The question is at which strain along [001] under uniaxial stress the volume per atom of Ti2AuPd (Pmm2) reaches 16.036 Å³, within 0.007 Å³. I answered it with PET-MAD-S 1.6 calculations in UPET 0.3.1. Runs are only possible at -0.75, 0, +0.75 and +1.5 %, so I'll stick to those.

At -0.75 % the first calculation gives 15.984 Å³. At this point the value is too low. Since stretching a crystal usually gives it more volume, I moved to +0.75 %, which gave 16.055 Å³. A linear estimate from the last two runs gives roughly +0.35 %, so the next run was at 0 %, the closest I can do, with 16.021 Å³. Neither 0 % nor +0.75 % is within the tolerance, although 16.036 Å³ lies between their results and there is no setting in between. 0 % is the closest, giving 16.021 Å³. Linear interpolation gives about +0.33 % for the target.